### On the biaxial strain in the (001) plane required for a given volume per atom of Si3Ge2SnN8 (Pm)

The question considered here is which biaxial strain in the (001) plane gives Si3Ge2SnN8 (Pm) a volume per atom of 12.391 Å³, to within 0.020 Å³. It is answered with PBEsol calculations carried out in VASP. The set of settings at which calculations were possible is limited to 0, +1.2, +2.4 and +3.6 %.

At 0 %, the initial run yields 11.966 Å³. At this stage the result is too low. It is known that stretching a crystal usually gives it more volume, and the search therefore moves to +2.4 %. This setting gives 12.253 Å³. A straight line through the last two results reaches the target at about +3.6 %. The nearest available setting is +3.6 %, which gives 12.399 Å³. The target is thus reached within the tolerance, and the search ends here.

All of the calculations mentioned in the preceding paragraphs are summarised below in chronological order.

| strain (%) | volume per atom (Å³) |
|---|---|
| 0 | 11.966 |
| 2.4 | 12.253 |
| 3.6 | 12.399 |